This search asks which pressure gives Al6GaN7 (R3m) a minimum direct gap of 3.75 eV, to within 0.03 eV. Each step is a PBEsol calculation in VASP 6.6.1. We can compute the crystal only at 0, 5, 10 and 20 GPa.

The search opens at 0 GPa with a result of 3.22 eV.

The search starts at an extreme setting, and the value there is too low. That leaves only one direction to go. Setting 10 GPa comes next and yields 3.53 eV.

A straight line through the last two runs reaches the target at about 17.1 GPa. The nearest available setting is 20 GPa, and it gives 3.76 eV.

That meets the target of 3.75 eV within the tolerance, so no further runs are needed.

Every run mentioned so far appears in the table below, listed in the order it took place.

| pressure (GPa) | minimum direct gap (eV) |
|---|---|
| 0 | 3.22 |
| 10 | 3.53 |
| 20 | 3.76 |